This search covers 9 crystals that contain aluminium. It looks for a volume per atom of 11.26 Å³, within 0.50 Å³. Each run is a TPSS calculation in VASP for a single candidate.

For each candidate, the mean atomic mass is already known. It is given below.

\begin{tabular}{lr}
\hline
candidate & mean atomic mass (u) \\
\hline
AlCo2CuO4 (C2/m) & 34.05 \\
Al2Ru (I4/mmm) & 51.68 \\
AlAs (wurtzite) & 50.95 \\
AlSb (zinc blende) & 74.37 \\
Al4SbAs3 (P-43m) & 56.81 \\
Al2InP3 (I-4m2) & 43.62 \\
Al3AsP2 (P3m1) & 36.30 \\
AlSb (NiAs type) & 74.37 \\
TaAlN (P4/nmm) & 73.98 \\
\hline
\end{tabular}

Guide for the search: earlier results for crystals that contain aluminium. In these, the volume per atom is mostly larger where the mean atomic mass is higher.

Al4SbAs3 is calculated first. It gives 24.82 Å³.

The last result is too high. A crystal with a lower mean atomic mass is next. This is AlCo2CuO4, with a mean atomic mass of 34.05 u. It gives 10.12 Å³.

By a straight line through the last two points, the target needs a mean atomic mass of about 35.82 u. Of the remaining crystals, Al3AsP2 is closest with 36.30 u. It yields 21.52 Å³.

After three runs, the search is closed without a result. By the guiding rule and the values obtained, the wanted crystal should have a mean atomic mass between 34.05 u and 36.30 u. No remaining candidate has a mean atomic mass in that range. The nearest value came from AlCo2CuO4, at 10.12 Å³.